We look for the share of Pd replaced by Ir at which Pd (fcc) has a Young's modulus of 87.6 GPa, within 30.0 GPa, using PET-OMAD-S calculations in UPET. Calculations are available only at the following settings: 0, 25, 50, 75 and 100 %.

We start at 50 % and obtain 330.9 GPa. The value is above the target, but the direction is not yet known, so we try 100 %. This gives 637.1 GPa. The last two runs, joined by a straight line, point to about 10 %. The run at 0 %, the nearest setting, gives 92.2 GPa. This lies within the tolerance of the target, so the search ends after three runs.